This section determines which shear strain between [1-100] and [0001] brings the Fermi velocity of TaNbCN (R3m) to 7.568 ×10⁵ m/s within 0.010 ×10⁵ m/s, using PBE in VASP 6.6.1. Calculations are available only at 0, +2.25, +4.5 and +6.75 %.

The first run, at 0 %, gives 7.681 ×10⁵ m/s.

A value that is too high at the extreme setting of the range leaves only one direction open. The search continued with +4.5 % and obtained 7.565 ×10⁵ m/s.

The result is close enough to 7.568 ×10⁵ m/s to lie within the tolerance, so the search stops here.